**The density of GeSnBi4Te8 (Cm) as a function of strain along [010] under uniaxial stress**

At which strain along [010] under uniaxial stress does GeSnBi4Te8 (Cm) have a density of 7.48 g/cm³, within 0.01 g/cm³? Calculations with vdW-DF-C09 in SIESTA provide the answer. The calculations can only be run at the following settings: -1.5, 0, +1.5 and +3 %.

Our first run is at 0 %. It gives 7.44 g/cm³.

Our current result is too low. We know from physics that stretching a crystal usually lowers its density. This points to −1.5 % as the next setting, and the calculation gives 7.48 g/cm³.

Since this lies within the tolerance, no further runs are needed. In total the search took two runs.